## Screening crystals that contain indium by elastic constant C44

Which of 10 crystals that contain indium has an elastic constant C44 of 53.82 GPa, within 3.00 GPa? You calculate the elastic constant C44 for one candidate at a time with SevenNet-l3i5 in SevenNet 0.13.0. Earlier calculations give the volume per atom for every candidate. We collect these values in the following table.

```
candidate       structure  volume per atom (Å³)
InN             rock salt                 13.07
AlGaInP3             P3m1                 22.53
InSb            rock salt                 28.98
In2O3                R-3c                 13.27
GaInSb2              R-3m                 26.81
YInCu2            Heusler                 18.36
TaNb3In2Ge4Sb2       I4mm                 19.36
InB3N4               P3m1                  8.00
InP                  R-3m                 27.05
LuGa2InO6           P-3m1                 12.06
```

Earlier results for crystals that contain indium show that a larger volume per atom mostly goes with a lower elastic constant C44. We use this to choose the next candidate.

You start with InN, which gives 91.89 GPa.

Since the value exceeds the target, AlGaInP3 comes next, with a larger volume per atom of 22.53 Å³. It gives 30.88 GPa.

From a linear estimate, the target sits at a volume per atom of about 18.97 Å³. TaNb3In2Ge4Sb2, with 19.36 Å³, is the nearest candidate left and gives 33.82 GPa.

To raise the value, you take In2O3, with a smaller volume per atom (13.27 Å³), and obtain 54.58 GPa.

That matches the target of 53.82 GPa, and the search ends after four runs.